## Pressure as a control parameter for the lattice parameter a of ScAl2GaN4 (P-42m)

At which pressure does the lattice parameter a of ScAl2GaN4 (P-42m) reach 4.51 Å, within 0.01 Å? This section answers the question with PBEsol calculations in VASP. Calculations are available only at 0, 5, 10 and 15 GPa.

Beginning at 10 GPa, the calculation returns 4.43 Å. So far the value is too low. It is known that pressure usually shortens the lattice parameters. The next run accordingly used 5 GPa and obtained 4.47 Å.

A straight line through the last two runs reaches the target at about 0.0 GPa. The nearest available setting is 0 GPa, which gives 4.51 Å. This lies within the tolerance, and the search ends after three runs.